To answer at which share of Pb replaced by Sn the Debye temperature of PbTe (rock salt) reaches 231 K within 2 K, runs with PBEsol in Quantum ESPRESSO are carried out. Within this work, runs are possible at 0, 25, 50, 75 and 100 % and at no other settings.

At 50 %, the first run yields 205 K. Since the value is too low and one run alone cannot show the direction, a second run follows at 75 %, giving 216 K. Still short of the target after a step in the right direction, the search goes on to 100 %. The result is 231 K. Since this result is close enough to the target of 231 K, the search ends.